**Finding the biaxial strain in the (0001) plane that gives SiGe3 (P3m1) the wanted density**

The question was at which biaxial strain in the (0001) plane the density of SiGe3 (P3m1) comes to 4.86 g/cm³, within 0.02 g/cm³. I answered it by calculations with PBE+D3(BJ) in ABINIT. As it stands, we can compute results at -4.5, -3, -1.5 and 0 % and at no other settings.

A first run at 0 % gave a value of 4.61 g/cm³. With the result too low, I relied on the fact that stretching a crystal usually lowers its density. That points towards -3 %, which gave 4.85 g/cm³. As this is within the tolerance, no further runs were needed. The search took two runs in total.